Calculations with PBEsol in the unnamed code are used to determine the strain along [111] under uniaxial stress at which Cu (fcc) attains a volume per atom of 11.41 Å³, to within 0.01 Å³. It should be kept in mind that the available settings are restricted to 0, +1, +2 and +3 %, and no calculation can be performed between or beyond them.

The first run, at 0 %, gives 11.31 Å³. It is known that stretching a crystal usually gives it more volume. With the current value too low, this fixes the side on which the search must continue, and the run with +2 % returned 11.41 Å³. The value is within the tolerance, so the search stops at this point.